# Selecting a crystal from crystals that contain indium by its effective hole mass

In this protocol the effective hole mass of 8 crystals that contain indium is calculated one crystal after the other with PBE in VASP until one of them reaches 0.44 mₑ within 0.04 mₑ. All calculations start from crystal structures that had been relaxed beforehand with r2SCAN.

Values of the minimum direct gap from earlier calculations are available for all candidates and are listed below.

| candidate | structure | minimum direct gap (eV) |
|---|---|---|
| LuInSi2O7 | C2 | 3.63 |
| Y2Sc2Ga2InN7 | Imm2 | 1.18 |
| CsInMoS4 | F-43m | 1.30 |
| AlIn3N4 | Pc | 0.47 |
| YScInN3 | I4mm | 0.68 |
| Sr2TaInO6 | Fm-3m | 4.27 |
| AlInO3 | P6_3/mmc | 2.71 |
| Lu2Sc2Ga2InN7 | Imm2 | 1.08 |

Among crystals that contain indium, a larger minimum direct gap has in earlier results mostly gone together with a larger effective hole mass. The search uses this to decide which candidate to try.

We begin with YScInN3, and the calculation gives 0.38 mₑ. Since the result lies below the target, we turn to a crystal with a larger minimum direct gap, namely Lu2Sc2Ga2InN7 at 1.08 eV. It gives 0.42 mₑ. The crystal therefore matches the target within the tolerance and is the one the search was looking for.